Adjustment of share of O replaced by Se to reach a set density for Li2O (antifluorite)

Calculations with PBE in Quantum ESPRESSO were used to find at which share of O replaced by Se the density of Li2O (antifluorite) came to 2.798 g/cm³, within 0.030 g/cm³. At no setting other than 0, 25, 75 and 100 % was a run possible.

The first run, at 100 %, gave 2.845 g/cm³. At the outermost setting, the first run had returned a value above the target. The search continued on the one remaining side with 75 %, which gave 2.778 g/cm³. With this value inside the tolerance, the search was complete after two runs.